# Adjusting the biaxial strain in the (0001) plane to reach a target density in GaIn2Te2Se (P3m1)

For GaIn2Te2Se (P3m1), the aim was to find the biaxial strain in the (0001) plane at which the density reaches 6.78 g/cm³, to within 0.01 g/cm³. The calculations were made with PBEsol in VASP. Only the settings -4.5, -3, -1.5 and 0 % can be run, and no values in between.

The calculation at -4.5 %, the first of the series, gave 6.98 g/cm³.

It is known that stretching a crystal usually lowers its density. As the value was too high, the next run used -1.5 %, and the result was 6.78 g/cm³.

As this is within the tolerance, no further runs were needed. The search took two runs in total.